The question is which pressure gives AlAu2 (I4/mmm) a density of 15.149 g/cm³, to within 0.070 g/cm³. I answered it with SevenNet-0 calculations in SevenNet. Runs are only available at 0, 4, 8, 12 and 16 GPa.

I started at 0 GPa and got 13.770 g/cm³. Pressure raises the density. With the current value too low, that points to 8 GPa, and the run there gives 14.495 g/cm³. The last two runs, joined by a straight line, put the target near 15.2 GPa. The closest available, 16 GPa, gives 15.136 g/cm³. This is within the tolerance, and the search is done.